### Adjusting biaxial strain in the (001) plane to obtain a given mean nearest-neighbour distance for Pd (fcc)

The question is at which biaxial strain in the (001) plane the mean nearest-neighbour distance of Pd (fcc) reaches 2.738 Å, within 0.001 Å. I answer it with EAM calculations in LAMMPS. The protocol allows runs at 0, +0.75, +1.5 and +2.25 % and at no other settings.

I begin with a run at 0 % and obtain 2.751 Å. +1.5 % is my second choice: the first run sat at one end of the available settings and returned a value that was too high, so the remaining options all lie on one side. The run with +1.5 % gives 2.742 Å. A straight line through the last two runs reaches the target at about +2.17 %. The nearest available setting is +2.25 %, which gives 2.738 Å. This is within the tolerance, so I stop here.